# Screening crystals of space group R3 by formation energy

We search 15 crystals of space group R3 for a formation energy of -0.7059 eV/atom, with a tolerance of 0.1000 eV/atom, calculating one candidate at a time with PBEsol in VASP 6.6.1.

Earlier calculations have already provided the mean nearest-neighbour distance for all the candidates, which are listed here.

| candidate | mean nearest-neighbour distance (Å) |
|---|---|
| Zr3Nb3SnSb | 2.7696 |
| Al4Ni3Pt | 2.4234 |
| LiCuBi2S6 | 2.4389 |
| TiMnCr2O6 | 1.9304 |
| KNaNb2O6 | 2.0500 |
| Ru8Si7Ge | 2.3891 |
| LaAl2GaO6 | 1.9583 |
| TiZnCdSnO6 | 1.9839 |
| TiZn2SiO6 | 1.8468 |
| LiBiO3 | 2.0535 |
| PdPt3Te3Se5 | 2.5809 |
| Pd4Bi4TeSe3 | 2.6612 |
| LuGa2InO6 | 1.9912 |
| AlGa5Sb3As3 | 2.5101 |
| MnIn2CdCl6 | 2.6068 |

To guide the choice, we rely on earlier results for crystals of space group R3: where the mean nearest-neighbour distance is larger, the formation energy is mostly higher as well. The search begins with PdPt3Te3Se5, for which the result is -0.2775 eV/atom. Too high. A smaller mean nearest-neighbour distance should help, so LiCuBi2S6 is next, with a mean nearest-neighbour distance of 2.4389 Å. It gives -0.1922 eV/atom. Against expectation, the result for LiCuBi2S6 is further from the target. This shows that the mean nearest-neighbour distance alone does not determine the outcome. We continue the search. Since the value is too high, we try Ru8Si7Ge, whose mean nearest-neighbour distance is smaller at 2.3891 Å. The result is -0.6497 eV/atom. This crystal meets the requirement, so no further candidates need to be checked.